## Matching a wanted formation energy across crystals that contain germanium

The task: find one of 14 crystals that contain germanium whose formation energy is -2.4541 eV/atom, within 0.1000 eV/atom. We calculate candidates one by one with PBE in GPAW.

Earlier work gives us the volume per atom for all candidates. The table collects them.

```
candidate           volume per atom (Å³)
Ge2BiSb3Te8 (C222)                 32.78
NaLiGe2 (C2)                       21.05
Zr2HfGeO8 (P-4m2)                  11.22
ZrW3Si7Ge (I4mm)                   14.55
HfGeN2 (P4/mmm)                    11.98
Si3GeC2S2O2 (P1)                   16.74
SiGe7Pb4 (P3m1)                    29.46
CuAgGeSe3 (Cm)                     24.42
Si6Ge2SnC3 (Cm)                    16.90
SiGe2C2 (Cm)                       14.07
InCo2Ge (Heusler)                  13.95
CrGeTe2 (Pnnm)                     25.47
TaPdGe (P-62m)                     16.10
HfGeO4 (P-42_1m)                   11.33
```

We draw on earlier results for crystals that contain germanium. In these, a larger volume per atom mostly means a higher formation energy. That steers the choice. We start with Si3GeC2S2O2. The result is -0.6333 eV/atom. We need a lower value, so we move to a smaller volume per atom. Zr2HfGeO8 has 11.22 Å³ and gives -2.8272 eV/atom. The linear estimate gives a volume per atom of about 12.16 Å³. Of the crystals left, HfGeN2 lies nearest, at 11.98 Å³. We get -0.4783 eV/atom. This is too high. So we pick a crystal with a smaller volume per atom: HfGeO4, with 11.33 Å³. It gives -2.4393 eV/atom. This is within the tolerance of the target, and the search stops after four runs.